The aim is to find the thickness of a film with (110) faces at which the density of states at the Fermi level of TiN (rock salt) reaches 0.376 states/eV per atom, to within 0.009 states/eV per atom. Calculations with PBEsol in the unnamed plane-wave code are used for this. Only the following settings can be calculated: 4.5, 5.9, 7.4 and 8.9 Å.

First run: 0.559 states/eV per atom at 4.5 Å. Too high at the first, end-of-range setting. That leaves settings on one side only. The next, 5.9 Å, gives 0.464 states/eV per atom. The last step went the right way but not far enough, so the next run is at 7.4 Å. It gives 0.436 states/eV per atom. That moved towards the target but fell short. Going further, to 8.9 Å, gives 0.374 states/eV per atom. That meets the target of 0.376 states/eV per atom within the tolerance, and the search stops after four runs.